We search 13 crystals of space group Pnma for a density of 8.04 g/cm³, within 0.30 g/cm³, calculating one candidate after another with MACE-MPA-0 in MACE.

Listed below is the known mean atomic mass for each of the candidates.

```
candidate  mean atomic mass (u)
Na2O                       20.7
PtSi                      111.6
SrHfO3                     62.8
MgSiO3                     20.1
Al3Ni                      34.9
MnP                        43.0
ScCoSi                     44.0
HfWC                      124.8
SnTeO5                     46.6
HfTaSi                    129.2
PbZrO3                     69.3
YAlO3                      32.8
ZnIn2O4                    51.3
```

For crystals of space group Pnma, earlier results point to a pattern: when the mean atomic mass is higher, the density is mostly higher as well. We choose candidates with that in mind.

1. Starting with ZnIn2O4, we get 6.28 g/cm³.
2. Too low, which points to a higher mean atomic mass. PbZrO3, at 69.3 u, gives 7.87 g/cm³.

That matches the target 8.04 g/cm³ within the tolerance, so this is the crystal we wanted.